## Selecting a crystal with a prescribed formation energy from crystals of space group Cmmm

The task is to identify which of 13 crystals of space group Cmmm reaches a formation energy of −1.31 eV/atom within 0.10 eV/atom. Calculations with r2SCAN in VASP treat one candidate at a time.

The table below lists the mean nearest-neighbour distance of every candidate, taken from earlier calculations.

\begin{tabular}{lr}
\hline
candidate & mean nearest-neighbour distance (Å) \\
\hline
TiNb5N6 & 2.1598 \\
HfNb5N6 & 2.1825 \\
HfSiO4 & 1.8425 \\
ZrHf2GeO8 & 1.9839 \\
ZrTiNb2B8 & 1.9943 \\
RbTa2O5 & 2.1087 \\
Bi4TeSeO4 & 2.5403 \\
TiSi3O8 & 1.7900 \\
Ta2CuAgS6 & 2.4624 \\
MgHg3O4 & 2.2227 \\
VAlO4 & 1.8637 \\
TaNbW12 & 2.7413 \\
ScInN2 & 2.2569 \\
\hline
\end{tabular}

The choice of candidates is guided by earlier results for crystals of space group Cmmm, in which a larger mean nearest-neighbour distance mostly coincides with a higher formation energy.

Starting with HfSiO4, the formation energy is found to be −3.22 eV/atom. To raise the value, the next candidate is ScInN2, with a larger mean nearest-neighbour distance of 2.2569 Å. Its result is −1.03 eV/atom. A linear estimate from the last two results puts the target near a mean nearest-neighbour distance of 2.2039 Å. The nearest remaining candidate is MgHg3O4 (2.2227 Å), which yields −0.86 eV/atom. With MgHg3O4, the result moved away from the target. The mean nearest-neighbour distance is therefore not all that counts, and further candidates are needed. To bring the value down, the next candidate is RbTa2O5, with a smaller mean nearest-neighbour distance of 2.1087 Å. Its result is −2.85 eV/atom. A straight line through the last two results places the target at a mean nearest-neighbour distance of about 2.1969 Å. Of the remaining candidates, HfNb5N6 comes closest with 2.1825 Å, and it gives −1.31 eV/atom. This crystal fulfils the condition, which concludes the search.